The question is which shear strain between [001] and [110] gives Ag (fcc) a mean nearest-neighbour distance of 2.8359 Å, allowing 0.0020 Å. It is settled by PBEsol calculations in Quantum ESPRESSO. The data cover the settings 0, +1.5, +3 and +4.5 % and no others.

Starting at +1.5 % yields 2.8519 Å. Too high, and with only one point the trend is unknown. A run at +3 % gives 2.8367 Å. With that, the result lies within the tolerance, and the search stops after two runs.